Runs with r2SCAN in VASP search for the share of Ta replaced by Nb that brings the mean nearest-neighbour distance of TaGe2 (P6_222) to 2.6640 Å, within 0.0004 Å. At 0, 33.3, 66.7 and 100 % a run is possible, and at no other setting.

Run one: 33.3 %, giving 2.6611 Å.

Below target. A second run at 0 % is needed to see the direction, and it gives 2.6597 Å.

The step made things worse. So the next run goes the opposite way, to 66.7 %, and returns 2.6637 Å.

Here the search ends, since the result is within the tolerance.